The task is to find, among 8 crystals of space group R3m that contain oxygen, one with a basal-plane phonon-limited electron mobility at 300 K of 278.87 cm²/(V s) within 8.00 cm²/(V s). Candidates are calculated one after another using r2SCAN in VASP. Mobilities combine HSE06 bands (VASP) with GGA electron–phonon couplings (Quantum ESPRESSO). Earlier calculations give the band gap of each candidate, as listed in the table below.

```
candidate  band gap (eV)
InAsO3               3.4
HfSnO3               3.1
Ga2O3                2.6
In2O3                1.1
HfGeO3               4.0
MgCdO2               1.2
HfPbO3               3.5
MgGaInO4             2.7
```

For crystals of space group R3m that contain oxygen, previous calculations suggest that as the band gap rises, the basal-plane phonon-limited electron mobility at 300 K tends to fall. We choose the next candidate on that basis. For HfSnO3, the first candidate, the calculated basal-plane phonon-limited electron mobility at 300 K is 97.34 cm²/(V s). To bring the value up, we pick a crystal with a smaller band gap: MgCdO2, at 1.2 eV. This gives 188.35 cm²/(V s). Too low. A smaller band gap should help, so In2O3 is next, with a band gap of 1.1 eV. It gives 280.01 cm²/(V s). This crystal meets the requirement, so no further candidates need to be checked.